Exercise: at which biaxial strain in the (11-20) plane does the density of NbMo2CN2 (P-6m2) reach 8.87 g/cm³, within 0.01 g/cm³? We answer this with PBEsol calculations in VASP 6.6.1. Consider only -1, -0.5, 0, +0.5 and +1 %, since runs at any other setting are not possible here.

A first calculation at 0 % gives 8.80 g/cm³. With the value too low, the next setting is chosen on the side indicated by the fact that stretching a crystal usually lowers its density. This is -0.5 %, and the result is 8.86 g/cm³. Since this agrees with the target 8.87 g/cm³ within the tolerance, the search stops here.